Finding the share of N replaced by O at which Al5GaN6 (Cm) reaches a set lattice parameter c

Problem: at which share of N replaced by O does the lattice parameter c of Al5GaN6 (Cm) reach 7.37 Å, within 0.01 Å? Calculations with r2SCAN in VASP answer this. At settings other than 0, 5.56, 8.33 and 16.67 %, no runs are possible.

To begin, 8.33 % is tried, giving 7.42 Å.

That is too high, and one run alone does not show which way to go, so a second run is made at 5.56 %. It gives 7.41 Å.

The value moved toward the target without reaching it. Going further, to 0 %, gives 7.37 Å.

The search therefore ends here, after three runs, with a result close enough to 7.37 Å.

Below is a summary of all runs, kept in the order in which they were performed.

| share replaced (%) | c (Å) |
|---|---|
| 8.33 | 7.42 |
| 5.56 | 7.41 |
| 0 | 7.37 |